### Selecting one of the crystals of space group P2/m by its formation energy

Which of 8 crystals of space group P2/m has a formation energy of −3.12 eV/atom, within 0.07 eV/atom? The formation energy is calculated for one candidate at a time, with PBEsol in GPAW 26.7.0. The table lists the candidates with their known mean atomic mass.

```
candidate      mean atomic mass (u)
SrHfZn2Cd2Sb4                110.87
Ti3TaAl6Ni2                   50.32
HfTi7N8                       39.10
SnPbPCl                       98.08
Mg3SbAs                       53.92
TaNb4Ru5                     105.79
Co2CuAg                       72.32
Mg3CdF8                       28.11
```

For crystals of space group P2/m, earlier results link a higher mean atomic mass with a higher formation energy in most cases. The choice of the next candidate followed this rule.

The search starts with Ti3TaAl6Ni2. The result is −0.43 eV/atom. This is too high. A crystal with a lower mean atomic mass is next. This is Mg3CdF8, with a mean atomic mass of 28.11 u. It gives −3.15 eV/atom. This crystal is the one sought. The search needed two runs in total.